# A wanted linear thermal expansion coefficient at 300 K and where to find it among crystals that contain sulfur

Using PBEsol in VASP, we calculate the linear thermal expansion coefficient at 300 K of 10 crystals that contain sulfur one at a time until we find one that reaches 3.9 ×10⁻⁶/K within 0.6 ×10⁻⁶/K. Before starting, we list the formation energy of each candidate, which is known from earlier calculations.

| candidate | structure | formation energy (eV/atom) |
|---|---|---|
| Zn2BeS3 | P3m1 | −0.8675 |
| Mg4Se3S | Pm-3m | −1.3059 |
| CsK2La3S6 | C2/m | −1.9037 |
| Zn3HgS4 | P-43m | −0.6383 |
| KCu4S3 | P4/mmm | −0.4522 |
| CdHgS2 | Cm | −0.3935 |
| Cd4Te3S | Cm | −0.4070 |
| HgS | P6_3mc | −0.1739 |
| La4PS3 | Pm-3m | −2.1069 |
| RbLuS2 | R-3m | −1.8543 |

Since earlier results for crystals that contain sulfur mostly pair a higher formation energy with a smaller linear thermal expansion coefficient at 300 K, we can use the formation energy to steer the search among these candidates.

Beginning with HgS, we find a linear thermal expansion coefficient at 300 K of 2.6 ×10⁻⁶/K.

As the last result is too low, we pick CdHgS2, whose formation energy of −0.3935 eV/atom is lower, and find 2.3 ×10⁻⁶/K.

The rule of thumb fails for CdHgS2, whose result lies further from the target, and this reminds us that the formation energy is not the only influence. We carry on with the search. To raise the result, a candidate with a lower formation energy is selected: KCu4S3 (−0.4522 eV/atom), giving 29.9 ×10⁻⁶/K.

Since the result is too high, Cd4Te3S comes next. Its formation energy of −0.4070 eV/atom is higher. The calculation gives 3.6 ×10⁻⁶/K.

The result lies close enough to the target of 3.9 ×10⁻⁶/K, and this crystal is therefore the one sought.